We look for the pressure that brings the band gap of SnPbO3 (cubic perovskite) to 2.0 eV, to within 0.1 eV, with LDA calculations run in CP2K. You can run the calculation at 0, 2, 4 and 8 GPa, but at no other setting.

We start at 0 GPa and obtain 1.4 eV. An extreme setting was tried first. Its result falls short of the target, which leaves settings on one side only. Next: 2 GPa, with 1.6 eV. The target is still not reached after a step in the right direction, so the next run is at 8 GPa: 2.0 eV. That meets the target 2.0 eV within the tolerance. Search complete after three runs.